**Finding the biaxial strain in the (100) plane at which Si2GeN4 (Pm) reaches a target mean nearest-neighbour distance**

The task is to find the biaxial strain in the (100) plane at which Si2GeN4 (Pm) has a mean nearest-neighbour distance of 1.760 Å, to within 0.001 Å. Calculations with PBEsol, performed in GPAW, provide the answer. Only the settings -1, -0.5, 0, +0.5 and +1 % can be used in the calculations.

At 0 %, the calculation yields 1.755 Å.

It is known that stretching a crystal usually moves its atoms apart. With the present value too low, the search therefore continues with +1 %, and the result is 1.760 Å.

Since this is within the tolerance, the search is complete.